This search determines the biaxial strain in the (100) plane that gives Co3PdTe4 (P2/m) a volume per atom of 18.27 Å³ within 0.03 Å³. Each run is a MACE-MPA-0 calculation in MACE 0.3.16. The available settings are limited to -3.6, -2.4, -1.2 and 0 %.

At 0 %, the first calculation gives 18.98 Å³. The next run uses −2.4 % and gives 18.47 Å³. It was chosen because the value so far is too high and stretching a crystal usually gives it more volume. The linear estimate from the last two runs is about −3.3 %. The closest setting that can be run is −3.6 %, and it gives 18.28 Å³. This is within the tolerance, and the search ends here.